**Pressure as a control on the lattice parameter a of TiC (rock salt)**

Calculations with MACE-MPA-0 in MACE serve to locate the pressure at which TiC (rock salt) reaches a lattice parameter a of 4.321 Å, within 0.002 Å. Only the settings 0, 2.5, 5 and 7.5 GPa were available for the runs.

With the setting at 0 GPa, the first result is 4.332 Å. With the value too high, the choice of the next setting follows from the fact that pressure usually shortens the lattice parameters. It is 2.5 GPa, with a result of 4.320 Å. Here the target of 4.321 Å is met within the tolerance, after two runs in total. Exactly 4.321 Å would, by interpolation between the runs, correspond to about 2.29 GPa.